**Finding the biaxial strain in the (001) plane that gives HfTiB2 (Pmc2_1) the wanted density**

The question addressed here is at which biaxial strain in the (001) plane the density of HfTiB2 (Pmc2_1) reaches 9.36 g/cm³, within 0.04 g/cm³, and calculations with Quantum ESPRESSO at the PBEsol level are used to answer it. Calculations are available only at -4.5, -3, -1.5 and 0 %, so the answer has to be drawn from these settings.

The opening run is made at 0 % and returns 8.87 g/cm³. The result so far was too low, and since stretching a crystal usually lowers its density, the next run used -3 %, which gave 9.27 g/cm³. Since the change so far is in the right sense but too small, the calculation is repeated further along at -4.5 % and yields 9.48 g/cm³. The target of 9.36 g/cm³ falls between the results for -4.5 % and -3 %, two neighbouring settings, and since neither is within the tolerance, the search concluded without a match. The closest result is that of -3 %, at 9.27 g/cm³, while a straight line between the two points meets the target at about -3.6 %.